Which of 11 crystals that contain tungsten has a formation energy of −2.7134 eV/atom, within 0.1000 eV/atom? We calculate the formation energy for one candidate at a time with PBE in the unnamed plane-wave code.

From earlier calculations, the candidates have these mean nearest-neighbour distances:

```
candidate  structure  mean nearest-neighbour distance (Å)
HfTi2WO8        Cmm2                                 1.98
Ru2W           P-3m1                                 2.62
ZrWSi          P-62m                                 2.64
HfWC2         P4/mmm                                 2.24
V3WO8             P1                                 1.96
VWSi2Ge2        Amm2                                 2.62
HfWCN           P3m1                                 2.22
TaWMo2As4       Pmm2                                 2.57
W5Mo            Cmmm                                 2.75
W3Mo            Cmmm                                 2.75
ZrWO5             C2                                 1.89
```

Earlier results for crystals that contain tungsten link the two properties: a larger mean nearest-neighbour distance usually means a higher formation energy. We use this to choose.

We start with TaWMo2As4, which gives −0.2026 eV/atom.

The result exceeds the target, so a smaller mean nearest-neighbour distance is needed. V3WO8 has 1.96 Å and gives −2.1683 eV/atom.

This lies above the target. We move to a smaller mean nearest-neighbour distance and pick ZrWO5 (1.89 Å). It gives −2.6476 eV/atom.

So this crystal is the one. The search took three runs.